Screening crystals that contain boron for a specified density

Calculations with PBE in VASP were used to find, among 16 crystals that contain boron, one whose density is 4.39 g/cm³, within 0.30 g/cm³. One candidate was calculated at a time.

For each candidate, the mean atomic mass, which was known beforehand, is given in the following table.

| candidate | structure | mean atomic mass (u) |
|---|---|---|
| Ru4B | C2/m | 83 |
| BSe2 | cubic Laves | 56 |
| BBi | NiAs type | 110 |
| InBSe2 | P4/mmm | 71 |
| ZrNb2B4 | Immm | 46 |
| InB2As3 | P-3m1 | 60 |
| Ca4YB4 | P6/mmm | 32 |
| Al4BSbP2 | P-42m | 38 |
| Ca3B | I4/mmm | 33 |
| Na3B2 | P-3m1 | 18 |
| BP | CsCl type | 21 |
| BO | Fd-3m | 13 |
| TiB5 | Pmmm | 17 |
| TaAl5B | P6/mmm | 47 |
| B3As5 | R-3m | 51 |
| AlB2N3 | I4/mmm | 15 |

Earlier results for crystals that contain boron show that those with a higher mean atomic mass mostly have a higher density, and this was used to guide the choice of candidates.

For BBi, the first candidate, the density came out as 9.65 g/cm³. The result exceeded the target, and BSe2, whose mean atomic mass was 56 u, was chosen for its lower mean atomic mass. It gave 4.34 g/cm³. The target of 4.39 g/cm³ is met within the tolerance, so this crystal is the one that was sought.